At which pressure does the effective hole mass of H4C9N2O (C2/m) reach 1.82 mₑ, within 0.02 mₑ? Calculations with r2SCAN+D3(BJ) in the unnamed code answer this. Keep in mind that the crystal can be computed at 0, 1, 2 and 4 GPa only.

At 0 GPa, the first calculation gives 1.93 mₑ.

Next comes 1 GPa, which gives 1.81 mₑ. It is chosen because the first run, made at the extreme setting, gave a value that was too high, so only settings on the opposite side are left to try. This meets the target of 1.82 mₑ within the tolerance, and the search ends.